For ZrTi3O8 (C2/m), we search for the pressure that yields a lattice parameter c of 4.6662 Å, allowing a deviation of 0.0030 Å. Each trial is a calculation with PBE in CP2K 2026.2. Runs can be made at 0, 3, 6 and 12 GPa, but not at values in between or beyond these.

The first run, at 12 GPa, gives 4.6537 Å. The result up to this point is too low. It is known that pressure usually shortens the lattice parameters, so the setting has to be shifted accordingly, and with 6 GPa the calculation gives 4.6650 Å. This meets the target of 4.6662 Å within the tolerance, and so the search is finished.